Target: a density of 4.324 g/cm³ for Si4SnC5 (R3m), within 0.010 g/cm³. Variable: biaxial strain in the (10-10) plane. Method: PET-OMAD-S in UPET. Runs are available only at -1.2, 0, +1.2 and +2.4 %.

At 0 % the result is 4.239 g/cm³.

The result so far is too low, and stretching a crystal usually lowers its density. This points to -1.2 %, which gives 4.320 g/cm³.

This meets the target of 4.324 g/cm³ within tolerance, so no further runs are needed.